Screening crystals of space group R3 for a chosen mean nearest-neighbour distance

Our task is to find, among 13 crystals of space group R3, a crystal whose mean nearest-neighbour distance equals 2.038 Å within 0.007 Å. Calculations with rigid-ion Morse in LAMMPS are carried out for one candidate at a time. The mean atomic mass of each candidate is already known and is listed below.

| candidate | mean atomic mass (u) |
|---|---|
| AlFe3O6 | 29.1 |
| Ti2ZnNiO6 | 31.6 |
| Ti2CoNiO6 | 30.9 |
| Mg2TiSiO6 | 22.1 |
| ZrTiZn2O6 | 36.6 |
| ZrMn2GeO6 | 37.0 |
| MnZnSn2O6 | 45.4 |
| Mg4SiGeSn2O12 | 31.4 |
| Mg2TiSnO6 | 31.1 |
| ScAl3O6 | 22.2 |
| MgZnSiSnO6 | 33.2 |
| Mg2TiGeO6 | 26.5 |
| MnCoSn2O6 | 44.7 |

Since earlier results for crystals of space group R3 show that a higher mean atomic mass mostly accompanies a larger mean nearest-neighbour distance, we let the mean atomic mass guide the choice.

The first calculation, for Mg2TiGeO6, yields a mean nearest-neighbour distance of 1.904 Å. This is too low, so a crystal with a higher mean atomic mass is taken next: MnCoSn2O6, with a mean atomic mass of 44.7 u. It gives 2.034 Å. The value is within the tolerance of the target, and this crystal is the one sought.